Among 11 crystals that contain tungsten, we look for one whose formation energy equals -0.4730 eV/atom within 0.0200 eV/atom. MACE 0.3.16 calculates the formation energy at the MACE-MPA-0 level for one candidate at a time. The table below lists the mean nearest-neighbour distance of each candidate from earlier calculations.

\begin{tabular}{lr}
\hline
candidate & mean nearest-neighbour distance (Å) \\
\hline
TaWSi2Ge2 (Cm) & 2.67 \\
NbWGe4 (P4/mmm) & 2.74 \\
WMoB2 (I4\_1md) & 2.10 \\
TaW2MoP4 (P-6m2) & 2.45 \\
Ta3Co2WMo3 (R3) & 2.67 \\
Al5CuWMo (P4/mmm) & 2.63 \\
VW (R-3m) & 2.66 \\
TiWC2 (R-3m) & 2.16 \\
TiCuAgW (P4mm) & 2.72 \\
CoNiW8Si2 (P422) & 2.47 \\
Ta3CoW2Mo3 (R3) & 2.73 \\
\hline
\end{tabular}

The choice draws on earlier results for crystals that contain tungsten: where the mean nearest-neighbour distance is larger, the formation energy is mostly higher as well. The search begins with Ta3Co2WMo3. Its formation energy comes out at 0.0870 eV/atom. The result exceeds the target. We move to a smaller mean nearest-neighbour distance and take WMoB2 (2.10 Å), which yields -0.4670 eV/atom. That value meets the target, which identifies this crystal and ends the search.